### Matching a wanted minimum direct gap within crystals of space group Amm2

We want a crystal with a minimum direct gap of 3.68 eV, give or take 0.10 eV, from a set of 12 crystals of space group Amm2. Each candidate gets its own PBE calculation in VASP. For reference, the table below gives the formation energy of the candidates, taken from earlier calculations.

\begin{tabular}{lr}
\hline
candidate & formation energy (eV/atom) \\
\hline
Ba2ScNbO6 & -3.081 \\
LiTaO3 & -2.639 \\
RbHf2AlS5O & -1.507 \\
CsNbO3 & -2.440 \\
MgV2GeO8 & -2.031 \\
MgCdSn2S4 & -0.604 \\
MgZnSn4O10 & -1.711 \\
K5LiS6 & -0.879 \\
ZrHf3O8 & -3.491 \\
PbTiO3 & -2.323 \\
Ga4AsP3 & -0.397 \\
ZrHf2SiO8 & -3.092 \\
\hline
\end{tabular}

Among crystals of space group Amm2, a higher formation energy has mostly gone with a smaller minimum direct gap in earlier results. That guides the choice here.

The search opens with MgZnSn4O10, whose minimum direct gap is 1.38 eV.

The result is too low. We move to ZrHf2SiO8, whose formation energy is lower at −3.092 eV/atom, and get 3.69 eV.

This is the crystal we were looking for, so the search stops here.